The question here is at which strain along [0001] under uniaxial stress the mean nearest-neighbour distance of Al2O3 (R-3c) reaches 1.8775 Å, within 0.0006 Å, and calculations with PBE in VASP 6.6.1 are used to answer it. It should be kept in mind that the available settings are restricted to 0, +1.5, +3 and +4.5 %, and no calculation can be performed between or beyond them.

We begin at 0 %, where the calculation gives 1.8737 Å. It is known that stretching a crystal usually moves its atoms apart. With the current value too low, this fixes the side on which the search must continue, and the run with +1.5 % returned 1.8778 Å. The value is within the tolerance, so the search stops at this point.